We want the lattice parameter a of WN (WC type) at 2.8176 Å, within 0.0020 Å. Calculations with PBEsol in CP2K 2026.2 tell us which pressure achieves this. Here the calculation accepts only a few settings, namely 0, 4, 8 and 16 GPa.

We begin at 0 GPa, which gives 2.8373 Å. So far the result is too high. We know that pressure usually shortens the lattice parameters. This points us to 8 GPa, and the run there gives 2.8176 Å. This is within the tolerance, so the search stops here.